At what pressure does the density of Na6CdSn2 (C2/m) reach 3.683 g/cm³, to within 0.040 g/cm³? We answer this with calculations using r2SCAN in VASP. The runs are restricted to 0, 2, 4 and 6 GPa, and no other settings can be used.

A first run at 0 GPa yields 3.117 g/cm³. Our value is too low. It is known that pressure raises the density, so the search continues with 2 GPa. This gives 3.429 g/cm³. A linear estimate from the last two runs puts the target at about 3.6 GPa. The nearest setting we can use is 4 GPa, giving 3.676 g/cm³. As this falls within the tolerance, we stop the search, having made three runs in total.

All of the runs mentioned in this section are set out in the table below, in order of when they were carried out.

| pressure (GPa) | density (g/cm³) |
|---|---|
| 0 | 3.117 |
| 2 | 3.429 |
| 4 | 3.676 |